To find a crystal among 14 crystals with the cubic perovskite structure with a mean nearest-neighbour distance of 2.03 Å, within 0.03 Å, the candidates were calculated one by one with PBEsol, using VASP 6.6.1. For all candidates, the mean atomic mass had already been established. It is listed below.

| candidate | mean atomic mass (u) |
|---|---|
| CsSnF3 | 61.72 |
| TiBiO3 | 60.97 |
| NdFeO3 | 49.62 |
| NaZnF3 | 29.07 |
| LiCdCl3 | 45.14 |
| BaZrO3 | 55.31 |
| KMgH3 | 13.29 |
| MgPbO3 | 55.90 |
| BaZrS3 | 64.95 |
| CaTaO3 | 53.80 |
| MgVO3 | 24.65 |
| BaZrSe3 | 93.09 |
| YCoS3 | 48.80 |
| LaAlS3 | 52.41 |

In selecting candidates, I relied on the trend found earlier for crystals with the cubic perovskite structure: those with a higher mean atomic mass mostly showed a larger mean nearest-neighbour distance.

The search began with NaZnF3, which gave 2.16 Å.

The result was too high. A candidate with a lower mean atomic mass was therefore chosen, MgVO3 at 24.65 u, and it gave 2.01 Å.

This was the crystal that had been sought, and the search ended there.